Aim of these runs: find the biaxial strain in the (001) plane at which the density of Ga2FeTe4 (P-42m) comes to 5.332 g/cm³ within 0.008 g/cm³. Method: PBE, program: VASP. Runs are possible at -1, 0, +1 and +2 % only, so I have to work with those points.

Starting point: 0 %, giving 5.386 g/cm³. The value so far is too high. Since stretching a crystal usually lowers its density, I moved to +2 %, which gives 5.283 g/cm³. Taking the last two points as a straight line puts the target at roughly +1.0 %, so I go to +1 %, the nearest setting. It gives 5.333 g/cm³. That is within the tolerance. At +1 % the value is 5.333 g/cm³, reached after three runs.